## Exercise: screening crystals of three elements for a target maximum zone-centre phonon frequency without LO shift

There are 12 candidates, all of them crystals of three elements. We want one with a maximum zone-centre phonon frequency without LO shift of 555.49 cm⁻¹, accurate to 20.00 cm⁻¹. The calculations use SevenNet-l3i5, run in SevenNet. We already know the mean nearest-neighbour distance for every candidate from earlier calculations. They are collected in the following table.

```json
[
  {"candidate": "FeCo3Ge", "structure": "Cmcm", "mean nearest-neighbour distance (Å)": 2.36},
  {"candidate": "CoIrSi4", "structure": "R-3m", "mean nearest-neighbour distance (Å)": 2.31},
  {"candidate": "TaW3Si8", "structure": "Pmmm", "mean nearest-neighbour distance (Å)": 2.63},
  {"candidate": "La3TiO6", "structure": "P3m1", "mean nearest-neighbour distance (Å)": 2.29},
  {"candidate": "CdPtCl6", "structure": "R-3", "mean nearest-neighbour distance (Å)": 2.40},
  {"candidate": "MnRu5Sn6", "structure": "C2/m", "mean nearest-neighbour distance (Å)": 2.66},
  {"candidate": "Ta2Nb3C5", "structure": "C2/m", "mean nearest-neighbour distance (Å)": 2.24},
  {"candidate": "FeNi2Pt", "structure": "P-6m2", "mean nearest-neighbour distance (Å)": 2.50},
  {"candidate": "ZnAlAu", "structure": "half-Heusler", "mean nearest-neighbour distance (Å)": 2.64},
  {"candidate": "MgZn2O3", "structure": "I-4m2", "mean nearest-neighbour distance (Å)": 2.00},
  {"candidate": "InCuO", "structure": "C2/m", "mean nearest-neighbour distance (Å)": 2.01},
  {"candidate": "Na3AsSe3", "structure": "R3c", "mean nearest-neighbour distance (Å)": 2.66}
]
```

Earlier results for crystals of three elements show a trend. Those with a larger mean nearest-neighbour distance mostly have a lower maximum zone-centre phonon frequency without LO shift. We use this to guide the choice.

Step 1: calculate TaW3Si8. The result is 463.70 cm⁻¹. This is too low. So we choose a crystal with a smaller mean nearest-neighbour distance: FeNi2Pt, with 2.50 Å. It gives 330.84 cm⁻¹. The rule of thumb fails for FeNi2Pt. Its result lies further from the target. The mean nearest-neighbour distance is only a rough guide, and we continue. We are below the target. We therefore move to a smaller mean nearest-neighbour distance. The candidate La3TiO6 has 2.29 Å and gives 547.04 cm⁻¹. This is within the tolerance. So this crystal is the one we were looking for.